## Matching a target ionisation energy within a set of films that contain tellurium

Our question is which of 10 films that contain tellurium has an ionisation energy of 6.51 eV, allowing a tolerance of 0.04 eV. We calculate the ionisation energy with PBE+D3 in GPAW, one candidate after another. Before these calculations, the crystal structures had already been relaxed with a different method, PBEsol. Before we start, it helps to look at what earlier calculations tell us. The following table gives the band gap for each candidate.

| candidate | crystal structure | film | band gap (eV) |
|---|---|---|---|
| KAlTe2(101) | I4/mcm | 8.0 Å | 1.996 |
| Cd3TeSeS(010) | Cm | 8.7 Å | 1.528 |
| HgZnTe2(11-20) | P3m1 | 8.9 Å | 1.381 |
| Cd2SnTeSe2(11-20) | P-3m1 | 4.2 Å | 1.404 |
| TeO2(001) | P4_32_12 | 9.3 Å | 2.444 |
| Zn2TeSe(11-20) | P3m1 | 6.2 Å | 2.180 |
| GeTe2O6(010) | P2_1/c | 10.3 Å | 2.446 |
| BiSbTe2Se(010) | Cm | 4.2 Å | 1.181 |
| Zn2TeS(11-20) | P3m1 | 8.1 Å | 2.021 |
| CdTe(110) | zinc blende | 9.2 Å | 1.483 |

To choose among the candidates, we rely on earlier results for films that contain tellurium. In those, a larger band gap has mostly been accompanied by a higher ionisation energy. For Cd3TeSeS(010), the first candidate, the result is 5.62 eV. That falls short of the target, so we move to a larger band gap and calculate Zn2TeSe(11-20) (2.180 eV). The result is 5.61 eV. The rule of thumb did not work for Zn2TeSe(11-20), whose result lies further from the target. The band gap is evidently not the whole story, and we keep searching. Since the result is too low, the next candidate should have a larger band gap. GeTe2O6(010), at 2.446 eV, gives 6.51 eV. So this is the crystal we were looking for, with a result close enough to 6.51 eV. The search took three runs.